At which share of Br replaced by Cl does the volume per atom of CsCaBr3 (cubic perovskite) equal 36.9 Å³, within 0.3 Å³? Calculations with PET-OMat-S+D3(BJ) in UPET settle it. Settings are fixed in advance. They are 0, 16.7, 66.7, 83.3 and 100 %, and runs are possible at these only.

First run: at 16.7 %, the value is 35.9 Å³.

Too low so far. To find the direction, the next run is at 0 %. The result is 36.8 Å³.

This is within the tolerance. The search ends.